ZnTe (zinc blende): the biaxial strain in the (001) plane that gives a chosen mean nearest-neighbour distance

Search over biaxial strain in the (001) plane for ZnTe (zinc blende). Target mean nearest-neighbour distance: 2.6845 Å within 0.0007 Å. Each run is an LAK calculation in VASP 6.6.1. The available settings are -1.5, -1, -0.5 and 0 %. No others can be run.

Run 1, at 0 %: 2.6974 Å. The result is too high. From physics, stretching a crystal usually moves its atoms apart. That points to −0.5 % as the next setting. −0.5 % gives 2.6936 Å. A straight line through the last two runs reaches the target at about −1.70 %. The nearest available setting is −1.5 %. It gives 2.6843 Å. This is within the tolerance. The search ends here.